Finding the thickness of a film with (111) faces that gives CaF2 (fluorite) a chosen mean nearest-neighbour distance

This search asks which thickness of a film with (111) faces gives CaF2 (fluorite) a mean nearest-neighbour distance of 2.3405 Å, with a tolerance of 0.0004 Å. The answer comes from a series of calculations with PBEsol in SIESTA. Only 6.3, 9.4, 12.5 and 15.7 Å are available as settings for the runs, and any answer must be chosen from among them.

To get started, we calculate at 15.7 Å and obtain 2.3444 Å. Since the first run sat at the edge of the available settings and its value was too high, all remaining candidates lie on one side. Of these, 9.4 Å comes next, and it gives 2.3408 Å. That result is close enough to the target, 2.3405 Å, and the search ends after two runs.